**Screening of crystals with the rock-salt structure for a chosen mean nearest-neighbour distance**

I searched 12 crystals with the rock-salt structure for a mean nearest-neighbour distance of 3.3130 Å within 0.0200 Å. The mean nearest-neighbour distance of each candidate was computed individually with r2SCAN+D4 in VASP.

The mean atomic mass of each candidate is already known and is listed below.

| candidate | mean atomic mass (u) |
|---|---|
| TmSb | 145 |
| GaTe | 99 |
| LaS | 85 |
| NaBr | 51 |
| KH | 20 |
| LiH | 4 |
| LaBi | 174 |
| NaI | 75 |
| RbI | 106 |
| CdSe | 96 |
| NaCl | 29 |
| RbCl | 60 |

Earlier results show a tendency among crystals with the rock-salt structure: a higher mean atomic mass mostly goes with a larger mean nearest-neighbour distance. This served as a guide for the choice. A first calculation for NaI gave 3.2027 Å. To bring the value up, I chose CdSe, whose mean atomic mass is higher at 96 u. Its result was 2.8335 Å. With CdSe, the value moved away from the target instead of toward it, so the mean atomic mass cannot be the only factor. To bring the value up, I chose TmSb, whose mean atomic mass is higher at 145 u. Its result was 3.0934 Å. As the result was below the target, the next candidate needed a higher mean atomic mass. LaBi, with 174 u, gave 3.3201 Å. With this result inside the tolerance, this crystal is the one sought, found after four runs.